Here the target is an ionisation energy of 5.46 eV, within 0.03 eV. There are 11 films that contain phosphorus to choose from. We work through them one at a time with PBE in GPAW. From earlier calculations we have the band gap of all candidates. The table lists them.

```
candidate,crystal structure,film,band gap (eV)
Al2AsP(11-20),P3m1,6.0 Å,1.100
Ga2AsP(11-20),R3m,7.8 Å,1.216
Al3PN2(110),Cmc2_1,15.1 Å,2.367
CdSnP2(11-20),R3m,8.5 Å,0.560
Al4Bi2SbP(11-20),P3m1,4.3 Å,1.561
ZnSnAsP(010),Cc,12.3 Å,0.563
Li3PSe2S2(110),Fmm2,5.8 Å,2.268
InBPN(11-20),R3m,8.5 Å,0.178
SrIn2P2(11-20),P6_3/mmc,4.1 Å,0.719
In3As2P(11-20),P3m1,6.5 Å,0.594
Ga3In2P5(010),Cm,8.0 Å,1.388
```

Among films that contain phosphorus, a larger band gap mostly goes with a higher ionisation energy. We use this to choose the next candidate.

In3As2P(11-20) comes first. Its ionisation energy is 5.02 eV. The result is below the target. We move to Ga2AsP(11-20), with a larger band gap of 1.216 eV. Its result is 5.18 eV. The last two results, joined by a straight line, point to a band gap of roughly 2.304 eV. Next: Li3PSe2S2(110) (2.268 eV), result 5.45 eV. That is the crystal we wanted. It took three runs.